Task: find the share of Si replaced by Ge at which the density of Si (diamond) reaches 3.276 g/cm³ within 0.200 g/cm³, using Tersoff calculations in LAMMPS. The available settings are 0, 12.5, 50, 87.5 and 100 %, and no others.

Start at 87.5 %, which gives 4.999 g/cm³. The value exceeds the target. A second run at 50 %, to find the direction, gives 3.931 g/cm³. Drawing a straight line through the last two results gives roughly 27 %. The closest setting, 12.5 %, yields 2.748 g/cm³. The target 3.276 g/cm³ lies between the results for 12.5 % and 50 %, but neither is within the tolerance. Closest is 12.5 %, with 2.748 g/cm³. A straight line between the two reaches the target at about 29 %.

Here are the runs in the order they were carried out.

| share replaced (%) | density (g/cm³) |
|---|---|
| 87.5 | 4.999 |
| 50 | 3.931 |
| 12.5 | 2.748 |